I looked for the biaxial strain in the (0001) plane at which InGaZnO4 (R3m) has a volume per atom of 12.15 Å³, allowing 0.02 Å³ either way, using PBE in SIESTA. The calculations can only be carried out at -1.2, 0, +1.2 and +2.4 %, so the answer is limited to these settings.

A first run at 0 % gave a value of 12.32 Å³. With the result too high, I relied on the fact that stretching a crystal usually gives it more volume. That points towards -1.2 %, which gave 12.16 Å³. As this is within the tolerance, no further runs were needed. The search took two runs in total.